Which of 10 films that contain oxygen has an ionisation energy of 5.86 eV, within 0.10 eV? Candidates are calculated one at a time with r2SCAN+D3(BJ)-ATM using the unnamed code.

Earlier calculations give the mean nearest-neighbour distance for every candidate. They are listed here.

| candidate | crystal structure | film | mean nearest-neighbour distance (Å) |
|---|---|---|---|
| CuScO2(11-20) | R-3m | 6.4 Å | 1.8614 |
| LaBiO4(001) | C2/c | 8.3 Å | 2.1269 |
| TaAlO4(001) | C2/m | 6.1 Å | 1.8592 |
| Na2Nb2SeO5(10-11) | – | 9 Å, Se at the surface | 2.0287 |
| La2O3(0001) | P-3m1 | 18.6 Å | 2.4293 |
| BSbO4(110) | I4_1/amd | 4.4 Å | 1.5992 |
| Mg4Zn3O7(100) | C2/m | 9.5 Å | 2.0269 |
| YNbO4(010) | C2/c | 5.5 Å | 1.9073 |
| HfO2(100) | P4_2/nmc | 19.7 Å | 2.0422 |
| K2O(110) | antifluorite | 6.7 Å | 2.6675 |

For films that contain oxygen, earlier data link mean nearest-neighbour distance and ionisation energy in opposite directions. A larger mean nearest-neighbour distance mostly comes with a lower ionisation energy. The search follows this link. For La2O3(0001), the first candidate, the ionisation energy is 5.70 eV. The result is below the target. The next candidate should have a smaller mean nearest-neighbour distance. That is LaBiO4(001), at 2.1269 Å, which gives 5.92 eV. This crystal reaches 5.86 eV within the tolerance. The search stops here.